Using PBE in GPAW 26.7.0, we search for the biaxial strain in the (110) plane at which the minimum direct gap of BaSrZr2O6 (P4/mmm) equals 3.400 eV to within 0.010 eV. In answering this, we are restricted to the settings at which a run can be made, namely -2.4, -1.6, -0.8 and 0 %.

We begin at -0.8 %, where the calculation yields 3.470 eV. This is too high, and a single run does not tell us which way to move, so we make a second run at -1.6 %. It gives 3.422 eV. That step moved the right way yet fell short, so the next run is at -2.4 %, further along, and it yields 3.368 eV. Between the neighbouring settings -2.4 % and -1.6 % the result passes through the target of 3.400 eV, but neither of them lands within the tolerance. The best we can offer is -1.6 %, at 3.422 eV. A straight line through the two results suggests that the target corresponds to roughly -1.93 %.